The aim is to find, among 13 crystals of three elements, one with a band gap of 3.91 eV within 0.10 eV. Candidates are calculated one after the other with PBE in GPAW 26.7.0. Before these calculations, all structures had been relaxed with PBEsol. Each candidate's mean atomic mass is known beforehand and is given here.

| candidate | structure | mean atomic mass (u) |
|---|---|---|
| TiAlO3 | P6_3/mmc | 24.57 |
| MgGeP2 | I-42d | 39.72 |
| AlBiO3 | R-3c | 56.79 |
| AlInO3 | I4/mcm | 37.96 |
| AlCuO2 | R-3m | 30.63 |
| GaIn2Te3 | P-3m1 | 113.69 |
| Cu4NCl | P-43m | 50.61 |
| Ti3CdN | Pm-3m | 54.00 |
| Al5CuPt2 | Pm | 73.58 |
| Mg4H7F | Amm2 | 10.27 |
| CaNi2Ge2 | I4/mmm | 60.54 |
| WSiGe | P4/mmm | 94.85 |
| Mg3Zn2Se5 | C2/m | 59.85 |

The choice is guided by earlier results for crystals of three elements, in which a higher mean atomic mass mostly coincides with a smaller band gap.

For the first candidate, WSiGe, the band gap comes out as 0.00 eV. The result falls short of the target. The next candidate therefore has a lower mean atomic mass: TiAlO3 (24.57 u), which gives 0.00 eV. The value is too low, so we turn to Mg4H7F, whose mean atomic mass is lower at 10.27 u. Its result is 3.92 eV. The crystal matches the target value 3.91 eV within the tolerance, which ends the search.